**Selection from films with (010) faces by electron affinity**

Among 10 films with (010) faces, the aim is an electron affinity of 3.03 eV (tolerance 0.08 eV). Candidates are calculated one by one using PBE in GPAW. Prior relaxation of the structures used PBEsol.

Below, each candidate is given with its band gap from prior calculations.

| candidate | crystal structure | film | band gap (eV) |
|---|---|---|---|
| Sn2TeS(010) | Cm | 4.3 Å | 1.142 |
| Al2GaInN4(010) | – | 12 Å, Ga at the surface | 1.364 |
| BaSnS2(010) | P2_1/c | 18.0 Å | 1.723 |
| Al2GaInP4(010) | Cm | 5.9 Å | 0.542 |
| Al3AsP2(010) | Imm2 | 17.6 Å | 0.959 |
| MgSnO2(010) | P2_1/m | 3.5 Å | 1.710 |
| Li3AlGa2O6(010) | C2/m | 13.0 Å | 2.769 |
| Nb2O5(010) | Pmmn | 19.3 Å | 1.124 |
| Mg2SnO4(010) | Pbam | 4.9 Å | 2.848 |
| AlGa5P6(010) | Cm | 5.8 Å | 0.395 |

For films with (010) faces, a smaller electron affinity has mostly been found together with a larger band gap, and the selection relies on this.

The first candidate is Al2GaInP4(010), with an electron affinity of 4.97 eV. Too high: the next candidate needs a larger band gap. BaSnS2(010), at 1.723 eV, yields 1.95 eV. The last two results, joined by a straight line, point to a band gap of roughly 1.301 eV. Al2GaInN4(010), with 1.364 eV, is nearest among those left and returns 4.14 eV. Linear estimation gives a band gap of about 1.546 eV for the target. Among the candidates left, MgSnO2(010) lies nearest at 1.710 eV, and its result is 2.98 eV. After four runs, this crystal is identified as the one sought.